The task is to find, among 9 crystals of the Cu3Au type, a crystal whose shear modulus is 21.81 GPa, allowing a deviation of 3.00 GPa. We calculate the candidates one after another with PBEsol in GPAW.

Earlier calculations have already given the mean nearest-neighbour distance of every candidate. These values are collected in the following table.

```
candidate	mean nearest-neighbour distance (Å)
VZn3	2.660
TaZn3	2.735
Ti3Au	2.844
Ni3Pd	2.538
TaCo3	2.543
AgMo3	2.790
AuPt3	2.803
NbZn3	2.740
LiGa3	2.839
```

For crystals of the Cu3Au type, earlier results suggest a simple rule: where the mean nearest-neighbour distance is larger, the shear modulus is mostly lower. We let this rule guide the search. To begin with, we calculate Ni3Pd and find a shear modulus of 94.22 GPa. This is too high, so we next choose a crystal with a larger mean nearest-neighbour distance: NbZn3, whose mean nearest-neighbour distance is 2.740 Å. It gives 82.26 GPa. The result lies above the target. We therefore turn to LiGa3, which has a larger mean nearest-neighbour distance of 2.839 Å, and obtain 23.22 GPa. Since the value lies within the tolerance, this is the crystal we set out to find. In total the search required three runs.